The task is to find which of 10 crystals that contain palladium has a net spin moment per atom of 0.847 μB, give or take 0.030 μB. Each candidate is calculated in turn with LDA, using SIESTA. These calculations start from structures that had already been relaxed, using r2SCAN rather than the method applied here. Previous calculations have established the density of states near the Fermi level of every candidate. These values are collected in the following table.

| candidate | DOS within 0.2 eV of the Fermi level (states/eV per atom) |
|---|---|
| CoNi6Pd (P4/mmm) | 1.42 |
| MnNi6Pd (P4/mmm) | 1.59 |
| Co6NiPd (Pmm2) | 1.02 |
| Fe5Ni2Pd2Pt (P4mm) | 0.81 |
| FeNi6Pd (P4/mmm) | 1.20 |
| MnPd3 (Cu3Au type) | 1.05 |
| Mn2Pd5Pt (P4/mmm) | 1.03 |
| CoNiPd4Sn2 (Pmmm) | 0.86 |
| CoPd3 (P6_3/mmc) | 1.48 |
| Ni4Pd (C2/m) | 1.75 |

Previous results for crystals that contain palladium point to a pattern. Those with a higher density of states near the Fermi level tend to have a smaller net spin moment per atom, and this pattern steers the search.

The first candidate is Fe5Ni2Pd2Pt, whose net spin moment per atom comes out at 1.645 μB. Too high, so we move to a higher density of states near the Fermi level. The choice is CoNi6Pd, whose density of states near the Fermi level is 1.42 states/eV per atom, and its result is 0.722 μB. The last result lies below the target, which calls for a lower density of states near the Fermi level. The candidate FeNi6Pd, at 1.20 states/eV per atom, yields 0.833 μB. This result is within the tolerance, and so this crystal is the answer to the search.